The aim here is to find the number of layers at which CdCl2 (R-3m) has an electron affinity of 4.795 eV, to within 0.020 eV, using LDA in Quantum ESPRESSO. The structures used here come from a prior relaxation with r2SCAN+D3(BJ). Runs are only possible at the following settings: 1, 2, 3 and 5 layers.

A first calculation at 3 layers yields 4.721 eV. This is too low, and a single run does not show which way to go, so a second run follows at 2 layers. It gives 4.627 eV. The result went in the wrong direction. A run at 5 layers, on the other side, gives 4.798 eV. This is close enough to the target of 4.795 eV, within the tolerance, and the search ends after three runs.

All runs mentioned above appear in the table below, arranged in the order in which they were performed.

| layers | electron affinity (eV) |
|---|---|
| 3 | 4.721 |
| 2 | 4.627 |
| 5 | 4.798 |